KLaHf2O6 (P4/mmm): adjusting the pressure to obtain a set lattice parameter a

For KLaHf2O6 (P4/mmm), the pressure was varied to bring the lattice parameter a to 4.018 Å, within 0.002 Å. Each run was a PBEsol calculation in VASP 6.6.1. For this question, the available settings were 0, 1.5, 3 and 6 GPa, and each run used one of these values.

The first setting tried was 0 GPa, and the result was 4.064 Å. At this point the value was too high. From physics, pressure usually shortens the lattice parameters. Following this, 3 GPa was run next and gave 4.040 Å. A linear estimate from the last two runs put the target at about 5.8 GPa. The closest setting available was 6 GPa, and the run there gave 4.018 Å. This result was close enough to the target of 4.018 Å, and the search was stopped after three runs.